Tuning the biaxial strain in the (100) plane to reach a chosen mean nearest-neighbour distance for In4Te3S3 (C2/m)

We wanted to find the biaxial strain in the (100) plane at which the mean nearest-neighbour distance of In4Te3S3 (C2/m) came to 2.674 Å, within 0.001 Å, and answered this with r2SCAN+rVV10 calculations in the unnamed plane-wave code. Calculations were limited to the settings -2, -1, 0, +1 and +2 %.

At +2 %, the first calculation gave 2.682 Å. At this stage the value was too high. It is known that stretching a crystal usually moves its atoms apart. The search therefore continued with 0 %, and the result was 2.667 Å.

Treating the last two results as lying on a straight line gave an estimate of about +0.9 %, so the next run was made at +1 %, yielding 2.674 Å. The value was within the tolerance of the target, which ended the search.